Using Quantum ESPRESSO 7.5 with PBEsol, we search for the thickness of a film with (010) faces that brings the electron affinity of ZnSiN2 (Pna2_1) to 3.53 eV within 0.01 eV. Calculations are available only at 6.2, 9.4, 12.5 and 15.6 Å.

The run at 9.4 Å returns 3.60 eV. Since the result is too high and a single run fixes no direction, 12.5 Å is tried next and gives 3.53 eV. This is within tolerance, and the search ends.